Among 11 crystals that contain magnesium, a band gap of 2.91 eV, within 0.10 eV, is sought. Each candidate is calculated in turn with PBE in CP2K. All calculations used structures relaxed earlier with r2SCAN. The candidates and their known mean atomic mass are as follows.

```
candidate             mean atomic mass (u)
Ca3MgTe8 (R-3)                       97.11
MgGe2TeO6 (Fm-3m)                    39.32
Mg3SnTe2Se2 (Pmmm)                   75.60
MgPbF6 (P4/mmm)                      43.19
Mg6WTeO12 (R-3)                      32.46
Mg2SiO4 (Pnma)                       20.10
Mg2ZrHfO6 (Fm-3m)                    41.43
KMgBi (P4/nmm)                       90.79
Sr2MgGe2O7 (P-42_1m)                 38.07
Mg3Zn3Al4N8 (C2)                     27.17
MgTiO3 (R-3)                         24.03
```

The choice is guided by earlier results for crystals that contain magnesium: a higher mean atomic mass usually comes with a smaller band gap. The search starts with Sr2MgGe2O7, which gives 3.73 eV. The value lies above the target, so Mg2ZrHfO6 is chosen for its higher mean atomic mass, 41.43 u. It yields 0.73 eV. The value falls short of the target, so the next candidate has a lower mean atomic mass. MgGe2TeO6, at 39.32 u, gives 2.10 eV. The three runs ended without a result for 2.91 eV. No untried candidate has a mean atomic mass between 38.07 u and 39.32 u, the range in which the results and the search rule place the wanted crystal. The closest was MgGe2TeO6, with 2.10 eV.